The runs below search for the pressure that gives AlGa2Sb3 (Imm2) a minimum direct gap of 0.73 eV, allowing 0.03 eV either way. They were done with PBE in VASP. The data set contains runs for 0, 1.5, 3, 4.5 and 6 GPa, and for no other settings.

At 3 GPa, the first calculation gives 0.58 eV. The result lies below the target. To learn which way to go, a second run is made at 1.5 GPa, giving 0.39 eV. From a straight line through the last two points, the target lies at about 4.2 GPa. The run at 4.5 GPa, which is closest to that, gives 0.74 eV. With 0.74 eV at 4.5 GPa, the target of 0.73 eV is reached after three runs.